### Search over the strain along [1-100] under uniaxial stress for a target transverse strain of Te (P3_221)

To locate the strain along [1-100] under uniaxial stress giving a transverse strain of 0.15 % (within 0.03 %) for Te (P3_221), a series of optB86b-vdW calculations was run in VASP. The grid of settings comprised -1, -0.5, +0.5 and +1 % only.

The search began at +1 %, where the value was -0.26 %.
The value obtained so far was too low. Since a crystal that is stretched in one direction usually shrinks across it, the next run used -0.5 %, which gave 0.14 %.
This agreed with the target of 0.15 % within the tolerance, and no more runs were needed after two runs.